A target ionisation energy among films that contain sulfur

Among 14 films that contain sulfur, one with an ionisation energy of 4.88 eV is sought, within 0.10 eV. The candidates are calculated one by one with LDA in GPAW 26.7.0. The following values of the mean nearest-neighbour distance were calculated earlier. There is one per candidate.

```
candidate,crystal structure,film,mean nearest-neighbour distance (Å)
Pb3SeS2(11-20),P-3m1,8.4 Å,2.7197
K2S(111),antifluorite,8.3 Å,3.1056
MgSnSeS(11-20),R3m,5.9 Å,2.5369
NaNbSeS(11-20),P-6m2,8.5 Å,2.5181
SrS(001),rock salt,11.8 Å,2.9245
MgZn2S3(010),Cm,11.5 Å,2.2820
Ga2S3(010),Cc,9.5 Å,2.2303
ZnCd2SeS2(010),Cm,8.0 Å,2.3425
LiAgS(100),Cmcm,4.5 Å,2.3284
KMo3S3(0001),P6_3/m,4.4 Å,2.4802
CuAsS(100),Pnma,11.2 Å,2.2210
BaS(110),rock salt,17.8 Å,3.0597
MgS(10-10),wurtzite,13.9 Å,2.3783
Bi3SbTe4S2(010),Cm,4.2 Å,2.6500
```

Among films that contain sulfur, a larger mean nearest-neighbour distance usually goes with a lower ionisation energy. The search uses this to pick the next candidate. For K2S(111), the first candidate, the ionisation energy is 3.50 eV. This lies below the target. Next is Bi3SbTe4S2(010), whose mean nearest-neighbour distance is smaller, at 2.6500 Å. Its result is 4.90 eV. The result is within the tolerance of the target. This crystal is the answer, found after two runs.